Setting the Fermi velocity of W (bcc) by adjusting the shear strain between [110] and [001]

This page records a search for the shear strain between [110] and [001] at which the Fermi velocity of W (bcc) comes to 10.00 ×10⁵ m/s, with a tolerance of 0.01 ×10⁵ m/s. All runs use HSE06 in the unnamed plane-wave code. The geometries used here come from an earlier relaxation with r2SCAN. The runs are restricted to 0, +2.25, +4.5 and +6.75 %. No other settings can be used.

The search begins with a run at 0 %, giving 9.93 ×10⁵ m/s. The first setting tried sits at the edge of the range, and the result was too low. Only settings on one side are left to try. +4.5 % comes next and yields 10.01 ×10⁵ m/s. This meets the target of 10.00 ×10⁵ m/s within the tolerance, so no further runs are needed.